Exercise: find the strain along [100] under uniaxial stress for which the uniaxial stress of AlGaSbAs (Pmm2) equals 0.8 GPa to within 0.2 GPa. We use MACE-MPA-0, as implemented in MACE 0.3.16. The allowed settings are -2, -1, +1 and +2 %, and no others.

We begin at +2 %. The result is 1.5 GPa. The value so far is too high. We know that more stretching needs more tensile stress. This tells us which side to search. The next setting is +1 %, and it gives 0.8 GPa. This is within the tolerance. The search ends here.